The aim is a work function of 5.51 eV for TaSe2 (single layer), within 0.01 eV, and the setting to vary is the biaxial strain in its plane. Each run is an r2SCAN calculation in GPAW. For this question I work with the settings -2, -1, 0, +1 and +2 % only, because those are the ones at which a run can be done.

The first run, at +1 %, gives 5.58 eV. So far the result is too high, but one point alone does not show the direction. At 0 % I obtain 5.55 eV. From a straight line through the two latest points I estimate about -1.3 %. So I run at -1 %, the nearest setting available, and find 5.51 eV. The result lies within the tolerance of the target, so I am done after three runs.